We looked for the thickness of a film with (110) faces that brings the minimum direct gap of GaSb (zinc blende) to 1.05 eV, with a tolerance of 0.03 eV, using WC in GPAW. We did not relax the structures in this step. They had already been relaxed with LDA. The runs were limited to 4.3, 8.6, 12.8 and 17.1 Å, so no other settings were available to us.

The first run, at 17.1 Å, gives 0.66 eV. The value from the first run, at the extreme setting, was too low. With only one direction left to go, we moved on to 12.8 Å. This run gave 0.79 eV.

We moved in the right direction, just not far enough. Going on to 8.6 Å gives 1.04 eV. This is close enough to 1.05 eV, and we are done after three runs.

The table below lists all the runs described above, in the order in which they were made.

```
thickness (Å)  minimum direct gap (eV)
17.1                              0.66
12.8                              0.79
8.6                               1.04
```